We want a crystal among 12 crystals that contain germanium whose band gap is 3.106 eV to within 0.100 eV. Each candidate is calculated separately with PBEsol in Quantum ESPRESSO 7.5. The geometries come from a prior relaxation with PBE. The mean atomic mass of each candidate is known in advance and given below.

```
candidate      structure  mean atomic mass (u)
Ti4Ni4PtSi2Ge         Pm                    63
Ge3SnTe2Se2           Pm                    94
Si3Ge3N8              Pm                    30
Co2SiGe             P2_1                    55
SiGeN2O               Cm                    29
GePb6C5               Cm                   115
GeSnO3              Amm2                    48
Hf3GeO8               C2                    61
SiGeSn2O8             Pm                    39
GeSnC2               R3m                    54
ZnGeAs2            P-4m2                    72
Si2Ge3Sn3           P3m1                    79
```

In earlier results on crystals that contain germanium, the band gap was mostly smaller for those with a higher mean atomic mass. This trend guides the choice.

1. For SiGeN2O, the first candidate, the calculated band gap is 3.416 eV.
2. This is too high, so the next candidate has a higher mean atomic mass: Si3Ge3N8, at 30 u. It gives 3.039 eV.

The search ends with Si3Ge3N8, which gives 3.039 eV.